### Selecting one of the crystals that contain zirconium by its Debye temperature

A Debye temperature of 493.32 K, within 10.00 K, is sought among 16 crystals that contain zirconium. Candidates are calculated one after another with PET-OMat-S in UPET 0.3.1.

The table lists the candidates with their volume per atom. The values come from earlier calculations.

| candidate | volume per atom (Å³) |
|---|---|
| Zr2Nb3N5 (I4/mmm) | 11.505 |
| ZrNbZn2 (Amm2) | 17.719 |
| ZrHf3O8 (P2/m) | 12.792 |
| Zr2Hf3C5 (C2/m) | 12.740 |
| Zr5Hf2N7 (C2/m) | 12.001 |
| BaZrInSi2 (Cmmm) | 24.771 |
| ZrCoGe2 (Pmc2_1) | 16.454 |
| ZrPdSi2 (Pmc2_1) | 16.483 |
| ZrRu3 (Cu3Au type) | 15.549 |
| Zr2Hf2NbVN6 (P3m1) | 11.293 |
| Zr2NCl (P-6m2) | 15.352 |
| ZrCuPb (P6_3/mmc) | 19.819 |
| Mg2ZrVS6 (R3) | 19.955 |
| Zr3TaSi8 (C222) | 16.146 |
| ZrTi3Si2Ge2 (Pm) | 16.332 |
| Zr3Hf2TiN4 (Cm) | 13.938 |

For crystals that contain zirconium, earlier results link a larger volume per atom with a lower Debye temperature in most cases. The choice of the next candidate followed this rule. The first calculation, for Zr2Hf2NbVN6, gives 538.65 K. The result is too high. The next crystal, Zr2Hf3C5, has a larger volume per atom of 12.740 Å³. It yields 563.86 K. The result for Zr2Hf3C5 goes against the rule of thumb. It lies further from the target. Factors other than the volume per atom matter as well. The search goes on. A larger volume per atom should bring the value down, so we try Zr2NCl (15.352 Å³) and find 473.97 K. This is too low. A crystal with a smaller volume per atom is next. This is Zr3Hf2TiN4, with a volume per atom of 13.938 Å³. It gives 390.03 K. Contrary to the rule of thumb, Zr3Hf2TiN4 gives a result further from the target. The volume per atom does not account for everything. The search continues. As the result is below the target, ZrHf3O8 was chosen next for its smaller volume per atom (12.792 Å³). This gives 487.94 K. This crystal is therefore the one sought.